The target is a minimum direct gap of 1.7 eV, within 0.1 eV. There are 10 films with (100) faces that contain oxygen to choose from. Each is calculated in turn with LDA in the unnamed plane-wave code. Earlier calculations give the mean nearest-neighbour distance of each candidate. The table lists these values.

| candidate | crystal structure | film | mean nearest-neighbour distance (Å) |
|---|---|---|---|
| Sr2HfSnO6(100) | I4/m | 8.5 Å | 2.0848 |
| HfO2(100) | P4_2/nmc | 3.5 Å | 1.9650 |
| ZrSi3O8(100) | Cmmm | 8.9 Å | 1.7571 |
| SiO2(100) | rutile | 8.4 Å | 1.7211 |
| BaBiClO2(100) | Cmcm | 8.7 Å | 2.3948 |
| SiGeN2O(100) | P2_1 | 19.1 Å | 1.6773 |
| TiO2(100) | C2/m | 11.5 Å | 1.8251 |
| CeO2(100) | I4_1/amd | 4.2 Å | 2.1165 |
| Sr2ZrTiO6(100) | I4/m | 8.3 Å | 2.0216 |
| YBiTeO2(100) | I4mm | 7.8 Å | 2.3309 |

Among films with (100) faces that contain oxygen, a larger mean nearest-neighbour distance mostly goes with a smaller minimum direct gap. This follows from earlier results and guides the search. The search begins with Sr2ZrTiO6(100). Its minimum direct gap is 3.0 eV. The result is above the target. The next choice is YBiTeO2(100), with a larger mean nearest-neighbour distance of 2.3309 Å. It gives 1.2 eV. Too low. A crystal with a smaller mean nearest-neighbour distance is next. CeO2(100) has 2.1165 Å and gives 1.7 eV. This matches the target of 1.7 eV. The search stops with this crystal.